The search covers 12 indium-doped crystals that contain tin. The goal is a substitution energy of -0.309 eV, within 0.050 eV. One by one, candidates get a PET-MAD-S 1.6 calculation in UPET 0.3.1.

Earlier calculations give the change in volume per atom of each candidate. The table lists them.

| candidate | crystal structure | defect | change in volume (%) |
|---|---|---|---|
| Nb6SnPb | Pm-3 | In-doped, cell of 32 atoms | 0.07 |
| BaSnO3 | cubic perovskite | In-doped, cell of 40 atoms | 0.88 |
| GeSn | R-3m | In-doped, cell of 28 atoms | -0.37 |
| Cu2SnBi | P-6m2 | In-doped, cell of 32 atoms | -0.15 |
| CuAgHgSnS4 | I-4 | In-doped, cell of 32 atoms | -0.07 |
| SiGeSn | P3m1 | In-doped, cell of 24 atoms | 1.64 |
| Ag5HgSn2 | Pm | In-doped, cell of 32 atoms | -0.41 |
| HfTiNi2Sn2 | Pmn2_1 | In-doped, cell of 24 atoms | 0.06 |
| SnPbSeS | R3m | In-doped, cell of 28 atoms | -0.11 |
| SnC | P6_3mc | In-doped, cell of 32 atoms | 0.40 |
| Si3GeSn | R3m | In-doped, cell of 30 atoms | -0.02 |
| SiGe2Sn | R3m | In-doped, cell of 28 atoms | 1.66 |

Earlier results for indium-doped crystals that contain tin show a pattern. Those with a larger change in volume per atom mostly have a higher substitution energy. This guides the choice of the next candidate.

The search begins with In-doped Cu2SnBi. The calculation gives -0.106 eV. The result is above the target. We turn to a crystal with a smaller change in volume per atom: In-doped GeSn, at -0.37 %. Its result is -0.042 eV. The rule of thumb fails for In-doped GeSn. Its result lies further off. Clearly the change in volume per atom is not the only factor, so the search goes on. To bring the value down, we need a smaller change in volume per atom. In-doped Ag5HgSn2 has -0.41 % and gives -0.330 eV. So the search has found its crystal. It took three runs.